## Crystals that contain tin: crystal with a given maximum zone-centre phonon frequency without LO shift

Question: which of the 16 crystals that contain tin has a maximum zone-centre phonon frequency without LO shift of 350.2 cm⁻¹, within 20.0 cm⁻¹? The maximum zone-centre phonon frequency without LO shift is calculated with rVV10 in the unnamed code, one candidate at a time.

The mean nearest-neighbour distance of each candidate is known from earlier calculations:

| candidate | structure | mean nearest-neighbour distance (Å) |
|---|---|---|
| CdSnS2 | P4/mmm | 2.853 |
| SiSnPbC | R3m | 2.282 |
| NbSn2BiO6 | Pmm2 | 2.078 |
| Ge3Sn5O8 | P4mm | 2.189 |
| SnS2 | P6_3/mmc | 2.677 |
| GeSnTeSe | R3m | 2.892 |
| GeSnS2 | P4mm | 2.649 |
| GeSnS2 | Pmn2_1 | 2.577 |
| SnAsBr | P3m1 | 2.845 |
| HgSnS2 | Pm | 2.826 |
| GeSnS2 | Pmc2_1 | 2.524 |
| ZrSnTe2S2 | P-6m2 | 2.834 |
| WSnSe2S2 | P-3m1 | 2.601 |
| TaSnS4 | P-6m2 | 2.573 |
| ZnSnS2 | Pm | 2.395 |
| ZrSnS4 | P2/m | 2.591 |

In earlier results for crystals that contain tin, the maximum zone-centre phonon frequency without LO shift is mostly lower where the mean nearest-neighbour distance is larger. This is used to select among the candidates.

First, HgSnS2. Result: 190.1 cm⁻¹.

Since the last result is too low, the next candidate has a smaller mean nearest-neighbour distance: WSnSe2S2, at 2.601 Å, giving 343.7 cm⁻¹.

The target is 350.2 cm⁻¹, and this crystal meets it. Total: two runs.